The task is to find which of 11 crystals of space group Pmm2 has a longitudinal speed of sound of 6.4 km/s, to within 0.1 km/s. The longitudinal speed of sound is calculated for one candidate at a time with PET-OMat-S in UPET. Known values of mean atomic mass for the candidates are as follows.

| candidate | mean atomic mass (u) |
|---|---|
| MnFe2CoNi8 | 58 |
| CoIrSiGe | 88 |
| MnFeNiPd | 69 |
| TaCo2Ni | 89 |
| Ag5PdSn2 | 110 |
| Hf2PdPtSiGe | 127 |
| AlIn5As6 | 88 |
| AlGaIn2P4 | 56 |
| CoRhRu2 | 91 |
| TaWMo2P4 | 85 |
| In8Sb3As5 | 104 |

The selection draws on earlier results for crystals of space group Pmm2, in which a higher mean atomic mass has mostly been accompanied by a lower longitudinal speed of sound. CoRhRu2 was calculated first and gives 5.9 km/s. The value falls short of the target. We therefore moved to TaWMo2P4, whose mean atomic mass is lower at 85 u, and obtained 6.4 km/s. This crystal meets the requirement, and no further candidates need checking.